### GaN (wurtzite): the pressure required for a given change in volume per atom

What pressure brings the change in volume per atom of GaN (wurtzite) to -2.6 %, within 0.2 %? This was settled by calculations with PBE, using VASP. Runs can only be carried out at the following settings: 2.5, 5, 7.5 and 10 GPa.

The search was started at 7.5 GPa, where -3.9 % was obtained. Too low a value was obtained, and one run does not show which way to go. A second run at 2.5 GPa gave -1.4 %. By a linear estimate through the last two runs, about 4.9 GPa would be needed. At 5 GPa, the nearest setting available, -2.7 % was obtained. The tolerance is met by this value, so the search was concluded.